Pressure needed for a chosen lattice parameter c in LiScS2 (R-3m)

For LiScS2 (R-3m), I need the pressure that brings the lattice parameter c to 17.38 Å, within 0.04 Å. The runs use optB88-vdW in SIESTA. My choice is limited to 0, 2, 4 and 8 GPa.

Starting point 0 GPa. Result: 18.24 Å. The value so far is too high. Since pressure usually shortens the lattice parameters, I moved to 4 GPa, which gave 17.74 Å. A straight line through the last two runs reaches the target at about 6.9 GPa. The nearest setting available is 8 GPa, which gives 17.37 Å. That is within the tolerance, so I stop here.